From a set of 11 crystals of four elements, a crystal with a Debye temperature of 473.32 K, allowing a deviation of 10.00 K, is to be found. Each candidate is calculated individually in the unnamed code at the PBEsol level.

Earlier calculations provide the volume per atom for each candidate. These values are collected below.

| candidate | structure | volume per atom (Å³) |
|---|---|---|
| Ga2CuPSe2 | I-4m2 | 21.01 |
| Ti2SnPbO6 | P4/mmm | 11.95 |
| Ga5AsP3N | Imm2 | 18.53 |
| Be2InCuS4 | I-42m | 17.24 |
| AlGaInN3 | Cc | 12.23 |
| Ga3SbAsP | Imm2 | 23.59 |
| AlGa2In3N6 | P3m1 | 13.23 |
| Zn3Be2SeS4 | R3m | 17.76 |
| Cu3AsSeS3 | R3m | 18.59 |
| TaW2MoC4 | Pmm2 | 10.49 |
| ScAlBi2O6 | P4/mmm | 11.73 |

Earlier results for crystals of four elements show that those with a larger volume per atom mostly have a lower Debye temperature. This is used to guide the choice of candidates. The first candidate is Ga3SbAsP, for which a Debye temperature of 322.89 K is obtained. A smaller volume per atom is sought in the next candidate because the last result lies below the target. This leads to Be2InCuS4, with 17.24 Å³, which gives 415.69 K. Drawing a straight line through the last two points, the target should sit near a volume per atom of 13.30 Å³. AlGa2In3N6 is nearest among those left, with 13.23 Å³, and comes out at 474.26 K. The search ends here, since this crystal reaches the target of 473.32 K within the tolerance after three runs.